**On the biaxial strain in the (001) plane required for a given minimum direct gap of Ga2AsP (Pmn2_1)**

The question is at which biaxial strain in the (001) plane the minimum direct gap of Ga2AsP (Pmn2_1) reaches 1.02 eV, within 0.01 eV. I approached it with PBE+D3(BJ) calculations in GPAW 26.7.0. Please keep in mind that only -1, 0, +1 and +2 % can be computed. Intermediate settings are not accessible.

At 0 %, the calculation gives 0.98 eV. That is too low, and a single run does not show which way to go, so the next run was at -1 %. It gave 1.02 eV. The search ends here, with 1.02 eV at -1 %, after two runs.